### Selecting among films with (110) faces that contain sulfur by electron affinity

One candidate at a time, r2SCAN calculations in VASP 6.6.1 give the electron affinity of 9 films with (110) faces that contain sulfur, until one reaches 5.327 eV within 0.080 eV. These calculations start from structures relaxed with another method, PBEsol. Earlier calculations give the band gap of each candidate, listed below.

```
candidate          crystal structure                    film  band gap (eV)
LiGaS2(110)                   Pna2_1                  10.1 Å           2.26
CsKS(110)               half-Heusler                   8.2 Å           2.10
Ti3Sn3Te2S10(110)                  –  8 Å, Te at the surface           0.26
Zn2SO(110)                    P4/mmm                   9.5 Å           1.07
Pb2TeS(110)                   P4/mmm                   9.4 Å           0.40
AgGaS2(110)                    I-42d                  12.0 Å           2.05
Sb2AsS2(110)                    C2/m                   7.3 Å           1.25
Zr3Sn3Se2S10(110)                  –  8 Å, Se at the surface           1.00
ZnS(110)                 zinc blende                   9.5 Å           3.00
```

Earlier results for films with (110) faces that contain sulfur show that those with a larger band gap mostly have a smaller electron affinity. The search uses this to choose the next candidate. The first candidate is LiGaS2(110), with an electron affinity of 3.197 eV. The result lies below the target. Next is Zr3Sn3Se2S10(110), whose band gap of 1.00 eV is smaller, and the calculation gives 5.274 eV. With this value inside the tolerance, the crystal is the one sought, and the workflow finishes after two runs.